The question addressed is which of 8 crystals that contain antimony has a transverse speed of sound of 2.397 km/s, within 0.060 km/s. The transverse speed of sound is calculated one candidate at a time with PET-OMat-S in UPET.

The mean atomic mass of each candidate is already known and is listed below.

```
candidate,structure,mean atomic mass (u)
Al6Sb4AsP,Pm,63
In4SbAsP2,Pm,90
Ga7InSb8,F-43m,99
Al2AgSn2Sb,P-6m2,87
AlFe2SbO6,R3,36
Al4SbAsP2,Pmm2,46
GaIn2Sb3,I-4m2,111
In3SbAsP,Cm,95
```

Earlier results for crystals that contain antimony show that those with a higher mean atomic mass mostly have a lower transverse speed of sound. This trend is used to guide the choice of candidates. A first calculation was made for Al4SbAsP2, giving 3.460 km/s. That is too high, so the next candidate should have a higher mean atomic mass: Al2AgSn2Sb, with a mean atomic mass of 87 u. It gives 1.040 km/s. From a straight line through the last two points, the target is expected at a mean atomic mass of about 64 u. The run was made for Al6Sb4AsP, whose mean atomic mass of 63 u is closest, giving 2.845 km/s. The search has been concluded without a match. On the basis of the results obtained so far and the rule used to guide the search, the wanted crystal is expected to have a mean atomic mass between 63 u and 87 u, but none of the untried candidates falls in that range. The closest result, 2.845 km/s, was obtained for Al6Sb4AsP.